### Matching a wanted minimum direct gap within crystals that contain hydrogen

We search 11 crystals that contain hydrogen for a minimum direct gap of 7.109 eV, allowing 0.200 eV. The minimum direct gap of each candidate is computed separately with G0W0@PBE in ABINIT 10.8.3. Before these calculations, all structures were relaxed with a different method, PBEsol. We start from the mean atomic mass of each candidate, already available and shown below.

| candidate | mean atomic mass (u) |
|---|---|
| NaH (rock salt) | 12 |
| Ca2HN (P-3m1) | 24 |
| SrGaSiH (P3m1) | 47 |
| KCuH2O2 (Pm) | 23 |
| KH (rock salt) | 20 |
| KAgH2O2 (Pm) | 30 |
| MgHF (half-Heusler) | 15 |
| NaHO (P2_1/m) | 13 |
| CaHF (half-Heusler) | 20 |
| CuH (wurtzite) | 32 |
| SrAlSiH (P3m1) | 36 |

In earlier results for crystals that contain hydrogen, the mean atomic mass and the minimum direct gap mostly moved in opposite directions, with a higher mean atomic mass matching a smaller minimum direct gap. This informs which candidate comes next.

1. The first result, for KCuH2O2, is 2.123 eV.
2. The value is short of the target, so we pick NaH, whose mean atomic mass is lower at 12 u. The calculation gives 6.981 eV.

This crystal falls within the tolerance and is therefore the match. The search took two runs.